Mean nearest-neighbour distance of LaCd4 (I4/mmm) as a function of shear strain between [100] and [001]

The shear strain between [100] and [001] required for LaCd4 (I4/mmm) to have a mean nearest-neighbour distance of 2.922 Å, within a tolerance of 0.001 Å, is found through a series of r2SCAN calculations in VASP. Runs can be carried out at 0, +1.8, +3.6 and +5.4 %, and at no other setting.

A first calculation at 0 % yields 2.936 Å.

The value from the first run, made at the end of the available range, is too high. The search accordingly moves to the settings that remain on one side, beginning with +1.8 %, which gives 2.929 Å.

The last two runs, joined by a straight line, point to roughly +3.6 %. At +3.6 %, the closest setting that can be used, the result is 2.922 Å.

With the result inside the tolerance, the search is complete after three runs.

The following table gives all runs in the order in which they were carried out.

| strain (%) | mean nearest-neighbour distance (Å) |
|---|---|
| 0 | 2.936 |
| 1.8 | 2.929 |
| 3.6 | 2.922 |